Using GPAW with PBEsol, I searched for the strain along [001] under uniaxial stress at which the Fermi velocity of TaWAs2 (Pmm2) comes to 4.469 ×10⁵ m/s, within 0.009 ×10⁵ m/s. Calculations were possible at -1.5, -1, -0.5 and 0 %, and at no other settings.

The first calculation, at 0 %, gives 4.414 ×10⁵ m/s. First run: an extreme setting, and the value is too low. There is nothing further out in that direction, so the search moves the other way. −0.5 % gives 4.471 ×10⁵ m/s. That meets the target of 4.469 ×10⁵ m/s within the tolerance. The search is finished.